### Finding the biaxial strain in the (001) plane that gives TaMo3CN (Cm) a chosen volume per atom

Question: at which biaxial strain in the (001) plane does the volume per atom of TaMo3CN (Cm) reach 12.730 Å³, within 0.010 Å³? Calculations with PET-OMat-S in UPET answer it. Only the settings 0, +0.75, +1.5 and +2.25 % are available for runs.

First run: 0 %, giving 12.640 Å³. The result so far is too low. As stretching a crystal usually gives it more volume, the search moves to +1.5 %, which yields 12.804 Å³. Drawing a straight line through the last two results puts the target near +0.82 %. The run at +0.75 %, the nearest setting, gives 12.729 Å³. That is within the tolerance. The search stops here, after three runs.